Choosing the pressure at which Sr2TiSnO6 (Fm-3m) attains a required mean nearest-neighbour distance

At which pressure does the mean nearest-neighbour distance of Sr2TiSnO6 (Fm-3m) reach 2.126 Å, to within 0.001 Å? Calculations with PBE in VASP are used to find out. Calculations can be run only at the following settings: 0, 1.5, 3, 4.5 and 6 GPa.

We begin at 0 GPa, which gives 2.151 Å. As things stand the result is too high. We know that pressure usually brings the atoms closer together, and this points towards 3 GPa. That setting gives 2.138 Å. The last two points, joined by a straight line, reach the target at about 5.8 GPa. The closest available setting, 6 GPa, gives 2.126 Å. The value lies inside the tolerance, so the search finishes with three runs.

Below, the runs just described are listed in the order in which they took place.

```
pressure (GPa)  mean nearest-neighbour distance (Å)
0                                             2.151
3                                             2.138
6                                             2.126
```